We want the pressure at which Ge2TeS (Cm) has a lattice parameter b of 3.916 Å, to within 0.006 Å, and we find it with r2SCAN calculations in VASP 6.6.1. The choice is limited to the settings that can actually be calculated, namely 0, 2, 4, 6 and 8 GPa.

The search opens at 0 GPa, with a result of 4.002 Å.

Physics gives a clear hint here, since pressure usually shortens the lattice parameters. As the value so far is too high, the next step is 2 GPa, which yields 3.976 Å.

The linear estimate from the last two runs is about 6.6 GPa. The nearest setting to that is 6 GPa, and the run there gives 3.918 Å.

This meets the target of 3.916 Å within the tolerance, so no further runs are needed. In all, the search took three runs.

The table below lists every run described above, in the order in which they were made.

| pressure (GPa) | b (Å) |
|---|---|
| 0 | 4.002 |
| 2 | 3.976 |
| 6 | 3.918 |